## Screening of crystals of three elements for longitudinal speed of sound

Which of 12 crystals of three elements has a longitudinal speed of sound of 7.69 km/s, within 0.20 km/s? The longitudinal speed of sound is calculated for one candidate at a time with SevenNet-l3i5+D3(BJ) in SevenNet. From earlier calculations, the candidates have the following mean nearest-neighbour distances.

```
candidate         structure  mean nearest-neighbour distance (Å)
ZrGeO4                 Cmmm                               1.9510
Mg2ZnO3              P2_1/m                               2.1076
Si3Sn3N8               Imm2                               1.9106
ScInN2                 C2/m                               2.2758
GaIn5Sb6                 Cm                               2.7734
YNiSb          half-Heusler                               2.7235
ScAlO3                  R32                               1.9592
Ca4PdS6                R-3c                               2.5700
ScIn3O6                 R-3                               2.1145
KTaO3      cubic perovskite                               2.1709
GaInP2                 P3m1                               2.4119
TiSiO4                F-43m                               1.6596
```

Candidates are selected according to a trend among crystals of three elements: earlier results show that a larger mean nearest-neighbour distance mostly goes with a lower longitudinal speed of sound.

1. The first candidate, ScAlO3, gives a longitudinal speed of sound of 9.27 km/s.
2. The value is too high. ScInN2 is calculated next, because its mean nearest-neighbour distance of 2.2758 Å is larger. The result is 7.07 km/s.
3. The last two results, joined by a straight line, point to a mean nearest-neighbour distance near 2.1866 Å. Among those left, KTaO3 at 2.1709 Å is closest, and it gives 7.07 km/s.
4. To raise the result, Mg2ZnO3, with a smaller mean nearest-neighbour distance of 2.1076 Å, is calculated next: 7.70 km/s.

It is thus the crystal sought, found after four runs.